We want to find the shear strain between [001] and [110] at which the minimum direct gap of Li4Br3Cl (Pm-3m) comes to 5.174 eV, to within 0.005 eV, and use PBE calculations in VASP 6.6.1 for this purpose. The calculations can only be run at the following settings: 0, +1.12, +2.25 and +3.38 %.

Our first run is at 0 %. It gives 5.209 eV. Since the first run, made at the end of the range, gave a value that was too high, every setting that could lower it lies on the same side. We take +2.25 % next and find 5.138 eV. A straight line through the last two runs reaches the target at about +1.1 %. The nearest setting available is +1.12 %, which gives 5.174 eV. The result therefore meets the target of 5.174 eV within the tolerance, and we end the search.